For Zn8TeSe7 (R3m), the strain along [0001] under uniaxial stress is adjusted until the uniaxial stress comes to -1.4 GPa, within 0.1 GPa. The uniaxial stress is calculated with PBEsol in VASP 6.6.1. Runs are available only at -1.5, -0.75, +0.75 and +1.5 %.

The first setting is -0.75 %. It gives -0.7 GPa. So far the result is too high. Because more stretching needs more tensile stress, the search moved to -1.5 %. That run gave -1.4 GPa. The search finished after two runs. The last result is within the tolerance.